The aim here is to find the pressure at which Ga2TeSe (P-6m2) has a change in volume per atom of -6.1 %, within 0.3 %. The calculations use PET-MAD-S 1.6+D3(BJ) in UPET. We only have calculations at 1, 2, 3 and 4 GPa, so those are the settings to choose from.

The search begins at 1 GPa, with a result of -3.5 %. An extreme setting was tried first. The value there is too high. Only one direction is left open. Setting 2 GPa is run next. It yields -6.0 %. It is within the tolerance, so the search is done after two runs.